We want the band gap of CdSe (zinc blende) to equal 1.16 eV, within 0.02 eV. The setting we vary is the thickness of a film with (110) faces. Each run is a PBEsol calculation in PySCF 2.15.1. Keep in mind how the structures were prepared. They were relaxed earlier with PBE. Keep in mind that only a few settings are available. They are 6.6, 8.8, 11 and 13.2 Å.

Let us start with 8.8 Å. The result is 1.31 eV. The target is lower than this. With only one run, the direction is unknown. So we also calculate at 11 Å, which yields 1.15 eV. The result is close enough to the target of 1.16 eV. We can stop the search now.